The task is to find the biaxial strain in the (010) plane at which the in-plane stress of Ba2TaBiO6 (C2/m) reaches −3.554 GPa, within 0.700 GPa. Calculations with MACE-MPA-0 in MACE answer it. Only -3, -1.5, +1.5 and +3 % can be used. Other settings are not available for runs.

First run: at +3 %, the value is 5.985 GPa.
The value so far is too high. It is known that more stretching needs more tensile stress. The next setting is therefore +1.5 %. It gives 3.198 GPa.
A linear estimate from the last two runs points to about −2.1 %. The closest setting that can be used is −1.5 %. The result there is −3.608 GPa.
The target is met. The search ends here, after three runs.